### Locating a target mean nearest-neighbour distance for Ga3InN4 (P3m1) by scanning the share of In replaced by Al

At which share of In replaced by Al does Ga3InN4 (P3m1) attain a mean nearest-neighbour distance of 1.946 Å, within 0.002 Å? PBEsol calculations in VASP address this. The accessible settings are limited to 0, 33.3, 66.7 and 100 %.

Starting from 100 %, the result is 1.924 Å. An initial calculation at the limit of the range gave a value below the target. Only settings in one direction are therefore left, and 66.7 % follows with 1.935 Å. Linear estimation from the last two points suggests about 33 %, so 33.3 % is run next, yielding 1.946 Å. This lies within the tolerance of the target, so the search ends after three runs.